At which biaxial strain in the (0001) plane does the strain normal to the plane of CaZn2 (P6/mmm) reach -2.191 %, within 0.300 %? PBE calculations in SIESTA answer this. No setting other than -2, -1, +1 and +2 % can be run.

At +1 %, the first run yields -1.335 %.

The current value is too high, and a crystal that is stretched in a plane usually gets thinner across it. This points to +2 % as the next setting. It gives -2.381 %. That result meets the target of -2.191 % within the tolerance. The search stops after two runs.